Fe2NiPt5 (I4/mmm): adjusting the biaxial strain in the (001) plane to reach a set volume per atom

Using the unnamed code and r2SCAN+rVV10, we search for the biaxial strain in the (001) plane at which Fe2NiPt5 (I4/mmm) reaches a volume per atom of 13.89 Å³ within 0.02 Å³. Calculations are available only at the following settings: -3.6, -2.4, -1.2 and 0 %.

The first run, at 0 %, gives 14.02 Å³. Physics tells us that stretching a crystal usually gives it more volume. With the current value too high, the search moves to -2.4 %, which gives 13.73 Å³. Next, a straight line through the two latest points suggests about -1.1 %. The nearest available choice, -1.2 %, yields 13.88 Å³. This is within the tolerance, so the search ends.